Target: a longitudinal speed of sound of 7.71 km/s, within 0.10 km/s. Candidates: 11 crystals of two elements. Method: revPBE in the unnamed code, one candidate per run. The volume per atom of the candidates, from earlier calculations, is listed below.

| candidate | structure | volume per atom (Å³) |
|---|---|---|
| ScIr3 | Cu3Au type | 15.50 |
| FeIr3 | Cu3Au type | 14.17 |
| ZrIr3 | Cu3Au type | 15.88 |
| TaIr3 | Cu3Au type | 15.23 |
| InN | rock salt | 13.25 |
| HfIr3 | Cu3Au type | 15.78 |
| NbN | rock salt | 10.91 |
| CrN | rock salt | 9.16 |
| ZrN | rock salt | 12.26 |
| TaN | rock salt | 10.88 |
| TiN | rock salt | 9.71 |

In earlier results for crystals of two elements, a lower longitudinal speed of sound mostly comes with a larger volume per atom. Candidates are chosen with this in mind. We start with HfIr3. It gives 4.86 km/s. Below the target, the search moves to a smaller volume per atom and takes NbN (10.91 Å³). This gives 7.51 km/s. Linear estimate: a volume per atom of about 10.54 Å³. Nearest remaining candidate: TaN, at 10.88 Å³. Result: 5.56 km/s. The value for TaN moved away from the target. Thus volume per atom is not the only factor. We go on. Since the value is too low, we try CrN. Its volume per atom of 9.16 Å³ is smaller. The result is 7.67 km/s. This crystal is the one sought, and the search stops.